The goal is a density of 4.508 g/cm³ for Ge2SiN4 (P2_1/m), with a tolerance of 0.010 g/cm³, and the setting we vary is the biaxial strain in the (010) plane. Each run is a PBEsol calculation in VASP 6.6.1. The set of possible runs is limited to 0, +1, +2 and +3 %.

Our first setting is 0 %, and it gives 4.650 g/cm³.
The current value is too high. It is known that stretching a crystal usually lowers its density. Following that, the next setting is +1 %, with a result of 4.578 g/cm³.
If we draw a straight line through the last two runs, it reaches the target at about +2.0 %. The nearest setting we can use is +2 %, and that gives 4.506 g/cm³.
Since this is within the tolerance of the target value, there is no need for another run.